You wanted to know at which biaxial strain in the (001) plane IrRuSiGe (P4mm) has a Fermi velocity of 5.2 ×10⁵ m/s, to within 0.1 ×10⁵ m/s. I ran r2SCAN in the unnamed code at several settings to find out. Runs are possible at -1, -0.5, 0, +0.5 and +1 % and at no setting in between.

Starting at 0 %, the calculation gave 5.6 ×10⁵ m/s. Too high, but with only one run I couldn't tell which way to move. A second run at +1 % gave 4.8 ×10⁵ m/s. From a linear estimate through the last two runs, the target should be at about +0.50 %. At +0.5 %, the nearest available setting, the result was 5.2 ×10⁵ m/s. This lands close enough to the target of 5.2 ×10⁵ m/s, and the search ended after three runs.

In case it helps, the table below has each of these runs, in the order they were made.

\begin{tabular}{lr}
\hline
strain (\%) & mean Fermi velocity (×10⁵ m/s) \\
\hline
0 & 5.6 \\
1 & 4.8 \\
0.5 & 5.2 \\
\hline
\end{tabular}